**Finding a target elastic constant C11 among crystals of space group I-4m2**

The aim was to find, among 13 crystals of space group I-4m2, one whose elastic constant C11 is 152 GPa to within 10 GPa. I used LDA in SIESTA 5.4.2 and calculated one candidate at a time.

The table below lists the formation energy of each candidate, taken from earlier calculations.

| candidate | formation energy (eV/atom) |
|---|---|
| Al2CuAsSe2 | -0.534 |
| SiGeSn2O8 | -2.064 |
| Al2CuAsTe2 | -0.306 |
| Hg3Te2Se | -0.151 |
| Mg5TeSe4 | -1.166 |
| In3As2P | -0.218 |
| BaNiAgP2 | -0.542 |
| ScNbSiGeO8 | -2.981 |
| Be5SeS4 | -1.092 |
| Ge2Sn3C | 0.487 |
| Ge2Pb3C | 0.806 |
| MgScSe2I | -1.378 |
| YSc2InN4 | -1.860 |

For crystals of space group I-4m2, earlier results indicate that a higher formation energy mostly goes with a smaller value of elastic constant C11, and I chose the candidates with this in mind.

My first calculation was for YSc2InN4. The result is 361 GPa. Since the result is too high, the next candidate has a higher formation energy. I chose Hg3Te2Se (-0.151 eV/atom), which gives 82 GPa. A straight line through the last two results puts the target at a formation energy of about -0.580 eV/atom. Of the remaining candidates, BaNiAgP2 comes closest (-0.542 eV/atom), and it gives 151 GPa. I therefore take this crystal as the answer to the search, after three runs in total.